**Crystals of four elements: picking one by its formation energy**

Our task is to find, among 11 crystals of four elements, a crystal with a formation energy of −0.714 eV/atom, within 0.100 eV/atom. Each candidate gets its own PBE calculation in Quantum ESPRESSO 7.5.

Earlier calculations tell us the volume per atom of all the candidates. Let us write them down.

```
candidate   structure  volume per atom (Å³)
LaYZr2O7         Imma                 13.96
ZrHfSi2O8          Pm                 10.44
AlGaSbAs          R3m                 26.65
GaInAsP        Pmc2_1                 24.92
Sr2HfNbO6      P4/mmm                 13.82
Li2MgTa2O7     I4/mmm                 11.86
Ti4ZnGeC2       P-6m2                 13.66
TiMn2BiO6          R3                 12.03
Ba2TaBiO6        C2/m                 16.07
Li2HfWSe6          R3                 22.50
Ba2MnCrO6      P4/mmm                 12.36
```

If we look at earlier results for crystals of four elements, a larger volume per atom mostly comes with a higher formation energy. We choose the next candidate with that in mind.

First up is TiMn2BiO6. It comes out at −1.853 eV/atom. That lands too low. We choose Ba2TaBiO6, which has a larger volume per atom of 16.07 Å³, and get −2.523 eV/atom. With Ba2TaBiO6, we move further from the target instead of closer. So volume per atom doesn't decide everything, and we go on. Since we're below the target, we try GaInAsP, with its larger volume per atom of 24.92 Å³. It gives −0.292 eV/atom. The linear estimate from our last two results points to a volume per atom of about 23.25 Å³. We take Li2HfWSe6, nearest at 22.50 Å³, and get −0.725 eV/atom. This crystal meets −0.714 eV/atom, and we need to look no further.